**Tuning the transverse strain of TiNbSi4 (F222) by strain along [100] under uniaxial stress**

At which strain along [100] under uniaxial stress does the transverse strain of TiNbSi4 (F222) reach -0.11 %, within 0.02 %? Calculations with PBE in the unnamed code answer this. Calculations can be done at -1.6, -0.8, +0.8 and +1.6 % and at no other setting.

The first value, obtained at +1.6 %, is -0.22 %. It is known that a crystal that is stretched in one direction usually shrinks across it. With the current value too low, the search continues at +0.8 %, which yields -0.11 %. This is within the tolerance, and the search ends.